## Biaxial strain in the (010) plane as a control on the volume per atom of Zn3Pt3Sn2 (Pmm2)

The aim is to find the biaxial strain in the (010) plane at which Zn3Pt3Sn2 (Pmm2) attains a volume per atom of 16.70 Å³, to within 0.02 Å³. Calculations with PBEsol in GPAW provide the answer. We restrict the runs to -2, -1, 0, +1 and +2 %, and no intermediate settings are computed.

We begin at +2 % and obtain 17.10 Å³. The value so far is too high. Since stretching a crystal usually gives it more volume, the search moves to 0 %, which gives 16.82 Å³. From the last two runs, a linear estimate gives about -0.9 %. The nearest setting we can use is -1 %, which yields 16.69 Å³. This meets the target of 16.70 Å³ within the tolerance, so no further runs are needed.